For CsCdI2Br (Pmmm), the strain along [010] under uniaxial stress is sought at which the mean nearest-neighbour distance equals 3.128 Å, with a tolerance of 0.001 Å. The values are obtained from calculations with PET-MAD-S 1.6 in UPET. Calculations can be performed only at the following settings: -1.2, 0, +1.2 and +2.4 %.

The starting point is 0 %, which gives 3.111 Å. The result so far is too low. The relation that stretching a crystal usually moves its atoms apart determines the side on which the search continues, and the calculation at +1.2 % yields 3.122 Å. Drawing a straight line through the two most recent runs gives an estimate of about +1.9 %. Of the available settings, +2.4 % lies nearest, and the run there gives 3.128 Å. This value lies within the tolerance, and the search concludes.

For reference, the runs are tabulated below in the order of their execution.

| strain (%) | mean nearest-neighbour distance (Å) |
|---|---|
| 0 | 3.111 |
| 1.2 | 3.122 |
| 2.4 | 3.128 |